Share of S replaced by Se and the volume per atom of ZnS (wurtzite)

The share of S replaced by Se is sought at which the volume per atom of ZnS (wurtzite) comes to 19.2 Å³, to within 0.2 Å³. Runs use PBEsol with the unnamed plane-wave code. The answer is limited to the computed settings, which are 0, 16.7, 50, 83.3 and 100 %.

The search begins at 16.7 % with a result of 19.7 Å³.

Above target, direction unknown: a run at 0 % gives 19.2 Å³.

With this run the target of 19.2 Å³ is reached within the tolerance, after two runs in all.